This search looks for the biaxial strain in the (001) plane at which the density of PdPtSe4 (P2_1/c) comes to 7.939 g/cm³, within 0.020 g/cm³. Each run uses rev-vdW-DF2 in VASP. Only the values 0, +1, +2 and +3 % can be sampled in the calculations.

A first run at 0 % yields 7.673 g/cm³. Run one used the outermost setting, and the value came out too low. The remaining settings are all on one side. The search moved to +1 %. This run gave 7.717 g/cm³. The last change helped but fell short. At +2 %, further along, the result is 7.938 g/cm³. This meets the target of 7.939 g/cm³ within the tolerance. The search ends.

Below is the full list of runs, in the order in which they were made.

| strain (%) | density (g/cm³) |
|---|---|
| 0 | 7.673 |
| 1 | 7.717 |
| 2 | 7.938 |